The task is to pick, from 12 crystals that contain bismuth, a crystal whose mean nearest-neighbour distance is 2.78 Å, give or take 0.05 Å. Each candidate is calculated in turn with vdW-DF-cx, using SIESTA 5.4.2.

We already know the mean atomic mass of every candidate. It is shown in the table below.

```
candidate             mean atomic mass (u)
TaPb2BiO6 (Pmm2)                      90.0
Cu3Ag3Bi2 (Pmm2)                     116.5
GaBi (zinc blende)                   139.4
Ca3BiN (Pm-3m)                        68.6
GeBiSbSe4 (I-4m2)                    102.8
HgBi3 (I4/mmm)                       206.9
BiVO4 (Cmmm)                          54.0
NaBiS2 (P4/mmm)                       74.0
Bi2S2O (P4/nmm)                       99.6
LiBiO3 (R-3)                          52.8
LaAl2BiO6 (P4_2/mcm)                  49.8
BiI2 (I4/mmm)                        154.3
```

Let us use what is already known about crystals that contain bismuth. For these crystals, earlier results show that a higher mean atomic mass mostly comes with a larger mean nearest-neighbour distance, and this helps us decide which candidate to try.

The first candidate is Cu3Ag3Bi2. Its mean nearest-neighbour distance comes out as 2.71 Å.

Too low, so next comes BiI2 with a higher mean atomic mass of 154.3 u, giving 3.38 Å.

To bring the value down, a crystal with a lower mean atomic mass is needed. GaBi, with a mean atomic mass of 139.4 u, gives 2.77 Å.

This falls within the tolerance, so the search is complete after three runs, and this crystal is our answer.